# Determination of the biaxial strain in the (110) plane that yields a prescribed band gap in PbO (P4/nmm)

The aim is a band gap of 2.31 eV for PbO (P4/nmm), with a tolerance of 0.02 eV. The required biaxial strain in the (110) plane is located by a series of B3PW91 calculations in VASP. The calculations were carried out on structures that had already been relaxed with r2SCAN+rVV10. The settings considered here are restricted to -1.5, 0, +1.5 and +3 %.

The search is begun at -1.5 %, where 2.15 eV is found. The first calculation used the setting at one end of the range and gave a value below the target. The search was accordingly restricted to the remaining side, where +1.5 % yielded 2.47 eV. A straight line through the last two runs reaches the target at about 0.0 %. The nearest available setting, 0 %, gives 2.32 eV. This lies within the tolerance, and the search was concluded after three runs.